**Screening crystals of space group R-3m that contain selenium for a target value of formation energy**

The question here is which of 9 crystals of space group R-3m that contain selenium has a formation energy of -2.014 eV/atom, within 0.070 eV/atom. The formation energy is calculated with r2SCAN+rVV10 in VASP 6.6.1, for one candidate at a time. The mean atomic mass is already known for every candidate and is listed in the table below.

```
candidate  mean atomic mass (u)
Bi2Te2Se                    150
NaTlSe2                      96
Sb2Te2Se                    116
Sc2Se3                       65
As2Te2Se                     97
Sc2Te2Se                     85
Bi2Se3                      131
LiYSe2                       63
LiInSe2                      70
```

For crystals of space group R-3m that contain selenium, earlier results suggest a simple guide: a higher mean atomic mass usually comes with a higher formation energy. The choice of candidates follows this rule.

The first candidate is As2Te2Se, whose formation energy comes out as -0.049 eV/atom.

Being too high, this points towards a lower mean atomic mass. The candidate LiYSe2, with a mean atomic mass of 63 u, gives -1.977 eV/atom.

The value lies within the tolerance, so this is the crystal the search was meant to find.